Problem: at which pressure does the lattice parameter a of Au2S (Pn-3m) reach 5.210 Å, within 0.004 Å? We answer this with calculations using PBEsol in Quantum ESPRESSO. Runs are possible only at the settings 0, 1, 2 and 4 GPa.

The first run is at 0 GPa. It gives 5.231 Å. The value so far is too high. We know that pressure usually shortens the lattice parameters. This tells us which side to search. The next setting is 1 GPa, and it gives 5.211 Å. This is within the tolerance. The search ends here.